The question here is which of 10 crystals of space group Pmn2_1 has a volume per atom of 13.0 Å³, within 0.1 Å³. The volume per atom was calculated with PBE+U in VASP, for one candidate at a time. For all candidates, the mean atomic mass is already known. The values are given in the following table.

```
candidate  mean atomic mass (u)
CsTaCr3O9                 43.85
RbNbCr3O9                 34.17
MnCu2SnO4                 45.59
Cr2TlO5                   48.55
VAg5O4                    65.43
KTaCr3O9                  37.14
Li2CrSiO5                 19.33
Na4CoAgO4                 32.28
RbTaCr3O9                 40.46
Co2AgAsO4                 45.58
```

For crystals of space group Pmn2_1, earlier results indicate that the volume per atom is mostly larger where the mean atomic mass is higher. The choice of candidates follows this trend. The first candidate is CsTaCr3O9, whose volume per atom comes out as 13.2 Å³. This is above the target, so we turned to RbTaCr3O9, whose mean atomic mass of 40.46 u is lower. Its result is 12.9 Å³. This crystal is the one we were looking for, and the search ends here.